We want the mean nearest-neighbour distance of MgZn5O6 (Cm) to come to 2.02 Å, within 0.01 Å, by changing the share of Zn replaced by Cd. Calculations with PBE in GPAW show when it does. Keep in mind that runs can be done at 0, 40, 60, 80 and 100 % and nowhere in between.

Start with 60 %: the result is 2.05 Å. That is too high, and one run does not show which way to go, so we try 0 %. It gives 1.99 Å. Draw a straight line through the last two results: it hits the target near 30 %. The nearest setting we can use is 40 %, and it gives 2.03 Å. That is close enough to the target of 2.02 Å, and we are done after three runs.